At which biaxial strain in the (100) plane does SiGeN2O (P2_1) reach an in-plane stress of -2.07 GPa, within 0.50 GPa? I worked this out with PBE calculations in VASP 6.6.1. For the setting itself, the options are limited to -2, -1, +1 and +2 %.

First I tried +2 % and got 4.52 GPa. With the current value too high, and given that more stretching needs more tensile stress, the sensible next step was +1 %. It produced 2.27 GPa. Drawing a straight line through the last two results puts the target near -0.9 %, so I went to the closest setting, -1 %, and got -2.31 GPa. With that, the target of -2.07 GPa is met within the tolerance, and the search is done.